Which strain along [001] under uniaxial stress gives CsAu (CsCl type) a minimum direct gap of 1.13 eV? A deviation of up to 0.01 eV is accepted. The minimum direct gap is calculated with PBEsol+D3 in PySCF. Before these calculations, each structure was relaxed with PBEsol. The choice of setting is limited to -3.6, -2.4, -1.2 and 0 %.

The first run, at 0 %, gives 1.20 eV.

The result is too high, and the first run sat at the edge of the range. So only one direction is left. Running -2.4 % gives 1.13 eV. This meets the target, 1.13 eV, within the tolerance. The search took two runs.